In this example, the question is which of 9 crystals of four elements has a minimum direct gap of 0.9 eV, within 0.2 eV. We calculate the minimum direct gap for one candidate at a time, using PBEsol+D3(BJ) in GPAW 26.7.0. Before these calculations, the crystal structures had been relaxed with LDA.

The mean atomic mass of each candidate is already known, as listed in the table below.

| candidate | structure | mean atomic mass (u) |
|---|---|---|
| Cd6TeSe2S3 | Cm | 88.0 |
| GaInCu2O4 | P2/m | 47.0 |
| Ga4Sb2PN | I-4 | 70.9 |
| CaCdSi2O6 | C2/c | 30.5 |
| Mg2SiGeN4 | Pc | 25.7 |
| CaMgSi2O6 | C2/c | 21.7 |
| CaZnSi2O6 | C2/c | 25.8 |
| Ga4Sb2AsP | I-4 | 78.5 |
| Al2InSb2As | I-4m2 | 81.2 |

Earlier results for crystals of four elements show that those with a higher mean atomic mass mostly have a smaller minimum direct gap. We can use this to guide the choice. To start, we calculate Cd6TeSe2S3 and obtain 0.4 eV. This is too low, so a crystal with a lower mean atomic mass is taken next: Al2InSb2As, with 81.2 u. It gives 0.4 eV. That falls short, so the next candidate is Ga4Sb2PN, with a lower mean atomic mass of 70.9 u. Its result is 0.4 eV. Because the result is too low, we choose GaInCu2O4, whose mean atomic mass of 47.0 u is lower. Its result is 0.8 eV. This is the crystal we were looking for, so the search is finished.